# A survey of crystals of three elements for a chosen effective hole mass

Our goal is an effective hole mass of 0.92 mₑ, within 0.09 mₑ, and the candidates are 11 crystals of three elements. Each is calculated separately with LDA using the unnamed plane-wave code. Before the search begins, it helps to recall the minimum direct gap of each candidate, which earlier calculations have already provided. These values are given in the following table.

\begin{tabular}{lrr}
\hline
candidate & structure & minimum direct gap (eV) \\
\hline
LuTaO4 & P-4m2 & 2.66 \\
Al3As2P & P3m1 & 2.19 \\
YAl2N3 & P-3m1 & 1.24 \\
AlIn3P4 & P-43m & 1.23 \\
TaNbO5 & Pmc2\_1 & 2.74 \\
Al5As3P2 & R3m & 2.18 \\
LuTaO4 & Pc & 3.58 \\
WSb2O6 & Aea2 & 1.25 \\
Ga2AsP & R3m & 1.03 \\
ScGaO3 & P6\_3/mmc & 3.21 \\
TiSiC2 & P3m1 & 1.05 \\
\hline
\end{tabular}

Earlier results for crystals of three elements show that those with a larger minimum direct gap mostly have a larger effective hole mass as well. This trend guides the choice of which candidate to try next.

The search begins with WSb2O6, which yields 1.91 mₑ. Being above the target, the result points toward a smaller minimum direct gap, so we calculate Ga2AsP (1.03 eV) and find 0.15 mₑ. From the last two points, a straight line reaches the target at a minimum direct gap of about 1.13 eV. We therefore calculate TiSiC2, whose minimum direct gap of 1.05 eV is closest, and obtain 0.94 mₑ. With that, the search is over, since this crystal matches the target within the tolerance after three runs.